Y3ScCu4 (Im-3m): the biaxial strain in the (001) plane that gives a chosen mean nearest-neighbour distance

Calculations with PET-MAD-S 1.6 in UPET 0.3.1 are used to find the biaxial strain in the (001) plane that brings the mean nearest-neighbour distance of Y3ScCu4 (Im-3m) to 2.9236 Å, within 0.0030 Å. Calculations can be done at -3, -1.5, 0, +1.5 and +3 % and at no other setting.

The first value, obtained at 0 %, is 2.9544 Å.
It is known that stretching a crystal usually moves its atoms apart. With the current value too high, the search continues at −3 %, which yields 2.9219 Å.
The run at −3 % gives 2.9219 Å, which meets the target. The search took two runs.
To reach exactly 2.9236 Å, the setting would need to be about −2.84 %, as interpolation between runs shows.